### Selecting from crystals that contain cadmium by effective electron mass

Among 11 crystals that contain cadmium, we seek an effective electron mass of 0.130 mₑ, allowing a deviation of 0.007 mₑ. Calculations with SCAN in VASP proceed one candidate at a time. The geometries rest on PBE, with which we relax each crystal before the calculations reported here. Previous calculations provide the minimum direct gap of all candidates, and the following table summarizes them.

```
candidate     structure  minimum direct gap (eV)
Zn2Cd3HgTe6        P3m1                     0.39
Al2In2CdHgO8         Pm                     0.82
Mg6ZnCdSe8         C2/m                     1.07
AlGaCd3SnO8          Cm                     1.04
Zn5CdSeS5          P3m1                     1.65
Sc2GaInCd2O8       C2/m                     2.31
Zn3CdO4            P3m1                     0.48
Li2CdSiO4        C222_1                     3.29
BeCd2HgSe4           Pm                     0.74
ZnCdSeS              Cm                     1.40
Cd5Pb3Te8            Cm                     1.34
```

Earlier results for crystals that contain cadmium show that those with a larger minimum direct gap mostly have a larger effective electron mass. This guides the choice of candidates.

The search starts with Sc2GaInCd2O8. Its effective electron mass is 0.273 mₑ.

Too high a value calls for a smaller minimum direct gap. With 1.40 eV, ZnCdSeS fits, and its calculation yields 0.130 mₑ.

This is the crystal the search looks for, and the search ends after two runs.